Band gap screening across crystals of space group F-43m that contain oxygen

This section searches 13 crystals of space group F-43m that contain oxygen for one with a band gap of 4.795 eV to within 0.100 eV, calculating the band gap of each candidate in turn with PBE0 in VASP. The crystal structures were relaxed beforehand with PBEsol. Known mean atomic mass of the candidates:

```
candidate   mean atomic mass (u)
Mg4TiSiO8                   21.5
BaSrVGaO6                   44.2
Mg4SiPbO8                   32.9
MgZnAl4O8                   23.3
SrLiHfBiO6                  57.8
SnSiO4                      35.1
BaSrTiSnO6                  48.8
TiSiO4                      23.3
SiGeO4                      27.5
KSrHfBiO6                   61.0
HfSiO4                      45.1
Sc4ZnCdO8                   34.7
BaNaCeSbO6                  51.8
```

Earlier results for crystals of space group F-43m that contain oxygen show that those with a higher mean atomic mass mostly have a smaller band gap. This guides the choice of candidates.

The first candidate is MgZnAl4O8. Its band gap comes out as 7.096 eV.

Since the result exceeds the target, the search turns to HfSiO4, whose mean atomic mass is higher, at 45.1 u. Its result is 7.099 eV.

With HfSiO4, the result moved away from the target instead of toward it. The mean atomic mass alone does not decide, and the search is continued. Since the result exceeds the target, the search turns to KSrHfBiO6, whose mean atomic mass is higher, at 61.0 u. Its result is 3.812 eV.

From the last two results, a linear estimate places the target at a mean atomic mass of about 56.2 u. The candidate nearest to this is SrLiHfBiO6, with a mean atomic mass of 57.8 u. It gives 4.038 eV.

The straight line through the two latest results reaches the target near a mean atomic mass of 47.1 u. The nearest candidate left is BaSrTiSnO6, at 48.8 u, which gives 5.531 eV.

Linear estimate from the last two points: target at a mean atomic mass of about 53.2 u. Closest remaining candidate: BaNaCeSbO6, at 51.8 u. Result: 4.774 eV.

This is within the tolerance of the target, so this crystal is the one sought.